## Selecting from crystals that contain lithium by formation energy

Among 14 crystals that contain lithium, one with a formation energy of −2.3604 eV/atom, within 0.1000 eV/atom, is sought. The formation energy is obtained with MACE-MPA-0 in MACE, one candidate per run. For each candidate, the mean nearest-neighbour distance from earlier calculations is given below.

```
candidate    structure  mean nearest-neighbour distance (Å)
LiMgP             Pnma                               2.5629
CaLiNbSnO6       F-43m                               2.1654
LiAlO2        P4_12_12                               1.8276
LiIn2Cu3         P-6m2                               2.5594
LiAlTe2            R3m                               2.6089
Li2AgBr3          C2/m                               2.7830
LiNi2Sn        Heusler                               2.5958
LiLa3Au2O6        C2/m                               2.0846
LiMg2In2Ni3      P-4m2                               2.6988
LiAlPb2O6        P-31m                               2.0436
Li4C2SO5            C2                               1.5564
Li6CuCl8         Fm-3m                               2.5230
Li3Cu3AsP         P3m1                               2.4360
LiZrTiBiO6          Cm                               1.9628
```

In earlier results for crystals that contain lithium, the mean nearest-neighbour distance and the formation energy mostly rise together: a larger mean nearest-neighbour distance comes with a higher formation energy. This is used to select candidates.

The search starts with Li6CuCl8, which gives −1.6424 eV/atom.

Above target. Next is CaLiNbSnO6, chosen for its smaller mean nearest-neighbour distance (2.1654 Å), with the result −2.3619 eV/atom.

With this result the target of −2.3604 eV/atom is met, and the search stops after two runs.